# Band gap across crystals that contain sulfur: search for a target value

Which of 8 crystals that contain sulfur has a band gap of 2.00 eV, within 0.08 eV? We calculate the band gap for one candidate at a time with GFN1-xTB in tblite 0.8.0. A relaxation with r2SCAN+D3(BJ) precedes these calculations and supplies the crystal structures.

For all candidates, the mean atomic mass is available beforehand, as listed below.

| candidate | structure | mean atomic mass (u) |
|---|---|---|
| WMo3Se6S2 | Cm | 84.14 |
| WSeS | C2/m | 98.29 |
| TaW3Se3S5 | Cm | 94.14 |
| W2Mo2Se5S3 | Cm | 87.55 |
| TaNb3S8 | Imm2 | 59.68 |
| VMo3S8 | Imm2 | 49.61 |
| Mo4TeSe4S3 | Cm | 76.96 |
| W4SeS7 | Cm | 86.56 |

Among crystals that contain sulfur, a higher mean atomic mass mostly goes with a larger band gap, according to earlier results. The search uses this to choose among the candidates. The first candidate is WMo3Se6S2, with a band gap of 1.26 eV. To bring the result up toward the target, we choose a higher mean atomic mass: WSeS with 98.29 u, giving 1.99 eV. That identifies the crystal in question, which ends the search after two runs.